We now ask which of 10 crystals with the rock-salt structure has a mean nearest-neighbour distance of 2.1257 Å, within 0.0200 Å. The mean nearest-neighbour distance is calculated with SevenNet-l3i5 in SevenNet 0.13.0, one candidate at a time.

The following table shows the mean atomic mass for all candidates, taken as known.

| candidate | mean atomic mass (u) |
|---|---|
| MgO | 20 |
| LiI | 67 |
| GeTe | 100 |
| PbTe | 167 |
| RbF | 52 |
| LaS | 85 |
| InS | 73 |
| SnTe | 123 |
| TbAs | 117 |
| KCl | 37 |

Earlier results for crystals with the rock-salt structure show that those with a higher mean atomic mass mostly have a larger mean nearest-neighbour distance. We use this to guide the choice of candidates.

We start the search with InS and obtain 2.8251 Å. This is too high, so we turn to a crystal with a lower mean atomic mass: KCl, whose mean atomic mass is 37 u. It gives 3.1944 Å. With KCl, the value moved away from the target rather than towards it. The mean atomic mass alone does not settle the question, so the search continues. Since the value is too high, the next candidate should have a lower mean atomic mass. We take MgO, with 20 u, which gives 2.1274 Å. That matches the target of 2.1257 Å, so this is the crystal we wanted, and the search is complete after three runs.